Using r2SCAN in Quantum ESPRESSO 7.5, I looked for the shear strain between [001] and [110] that brings the band gap of ZnS (zinc blende) to 2.591 eV, to within 0.010 eV. The relaxation of the structures was done separately, with PBEsol, before these calculations. I should say that runs are possible at 0, +2.25, +4.5 and +6.75 % and at nothing in between.

Starting at 0 %, the result was 2.750 eV. The first run was at one end of the available settings, and its result came out too high. That leaves only the settings on one side, so the next run used +2.25 %, which gives 2.679 eV. A straight line through the last two runs reaches the target at about +5.0 %. The nearest setting available is +4.5 %, which gave 2.593 eV. That meets the target within the tolerance, so there was no need to go further. In all, the search used three runs.